Which of 11 crystals of four elements has an electronic permittivity of 4.959, within 0.100, was determined by calculating the electronic permittivity of the candidates one by one with PBEsol in VASP.

Below, the minimum direct gap known from earlier calculations is tabulated for each of the candidates.

| candidate | structure | minimum direct gap (eV) |
|---|---|---|
| Sr2ScNbO6 | Fm-3m | 2.749 |
| Zr2SiGeO8 | I-4m2 | 4.857 |
| CsCaI2Br | Pmmm | 3.554 |
| ScInAg2O4 | P-3m1 | 1.515 |
| SnBN2Cl | I-4m2 | 1.338 |
| ZrHf2SnO8 | P1 | 3.402 |
| Cs2IBrO6 | Cm | 3.082 |
| Sc2Ga2InN5 | C2/m | 1.977 |
| LuMgAlO4 | I4mm | 1.905 |
| Na2AlGaO4 | C2/m | 4.029 |
| Mg4Te2SeS | Pm | 1.559 |

Candidates were selected with the help of earlier results for crystals of four elements, which show that a larger minimum direct gap mostly coincides with a lower electronic permittivity. A value of 3.533 was obtained for the first candidate, CsCaI2Br. As the value was too low, Cs2IBrO6 was taken next because of its smaller minimum direct gap of 3.082 eV. A value of 3.339 was obtained. Contrary to expectation, the value obtained for Cs2IBrO6 lies further from the target, showing that the minimum direct gap alone does not govern the outcome. The search was continued. A crystal with a smaller minimum direct gap was required, since the result was too low. For Sc2Ga2InN5, with 1.977 eV, the calculation yielded 9.186. According to a linear estimate, the target corresponded to a minimum direct gap of about 2.776 eV. The next candidate was Sr2ScNbO6 (2.749 eV), which gave 4.973. With this value, the crystal sought was found, and no further candidates were examined.